The task is to find, among 8 crystals that contain cadmium, a crystal with a formation energy of -1.88 eV/atom, within 0.06 eV/atom. Candidates are calculated one after another with PBEsol in VASP.

The candidates and their known mean atomic mass are as follows.

```
candidate           mean atomic mass (u)
Cd2SnSe3 (I4/mmm)                  96.74
MgCd2CuO4 (R3m)                    47.08
Hf4Cd3SnO12 (Im-3)                 68.09
CdPb2TeSe2 (Imm2)                 135.39
NaCdBO3 (C2/c)                     32.37
Mg3CdTe4 (P-4m2)                   86.97
Mg2CdCu (Heusler)                  56.14
CaCdSn (P-62m)                     90.40
```

The choice is guided by earlier results for crystals that contain cadmium, which show that those with a higher mean atomic mass mostly have a higher formation energy.

The first candidate is Mg2CdCu, and its formation energy comes out as -0.06 eV/atom.

The value is above the target, which points to a lower mean atomic mass. Accordingly, NaCdBO3 (mean atomic mass 32.37 u) is calculated and gives -1.85 eV/atom.

Since this is within the tolerance, this crystal is the one that was looked for.